Using MACE 0.3.16 with MACE-MPA-0, we search for the pressure at which the lattice parameter b of InCuSnO4 (Pmc2_1) equals 9.5877 Å, allowing 0.0200 Å. Runs can be performed at 0, 2.5, 5, 7.5 and 10 GPa, but not at any intermediate setting.

At 10 GPa, the first result is 9.5088 Å. The value we have is too low, and pressure usually shortens the lattice parameters. This places the next run at 5 GPa, which returns 9.6965 Å. A straight line through the last two runs reaches the target at about 7.9 GPa. The nearest available setting, 7.5 GPa, gives 9.5945 Å. This is within the tolerance, so the search ends here after three runs.

The runs are gathered in the table that follows, in the order they were performed.

```
pressure (GPa)   b (Å)
10              9.5088
5               9.6965
7.5             9.5945
```